Target: a Debye temperature of 865 K, within 20 K. Candidates: 10 crystals that contain oxygen. Each is calculated in turn with rigid-ion Morse in LAMMPS. The table lists the volume per atom of each candidate, taken from earlier calculations.

<table>
<tr><th>candidate</th><th>volume per atom (Å³)</th></tr>
<tr><td>MnZnO2 (P3m1)</td><td>12.7</td></tr>
<tr><td>BaSr2O3 (Cmcm)</td><td>18.4</td></tr>
<tr><td>BaSrZrTiO6 (Pmmm)</td><td>13.5</td></tr>
<tr><td>Cr3FeCo2O8 (R-3m)</td><td>10.5</td></tr>
<tr><td>SiGeSn2O8 (P-4m2)</td><td>23.6</td></tr>
<tr><td>TiO2 (Fd-3m)</td><td>23.3</td></tr>
<tr><td>MgZnGeO4 (I2_12_12_1)</td><td>12.2</td></tr>
<tr><td>TiSi2GeO8 (Pm)</td><td>9.1</td></tr>
<tr><td>BaSnO3 (cubic perovskite)</td><td>14.0</td></tr>
<tr><td>Zr4TiO10 (R-3m)</td><td>10.8</td></tr>
</table>

The choice is guided by earlier results for crystals that contain oxygen: where the volume per atom is larger, the Debye temperature is mostly lower. TiO2 comes first. Its Debye temperature is 427 K. That is too low, so the next candidate has a smaller volume per atom: Zr4TiO10, at 10.8 Å³. It gives 730 K. The result falls short of the target, so a crystal with a smaller volume per atom follows. TiSi2GeO8, with 9.1 Å³, gives 856 K. This crystal meets the target of 865 K, and the search ends after three runs.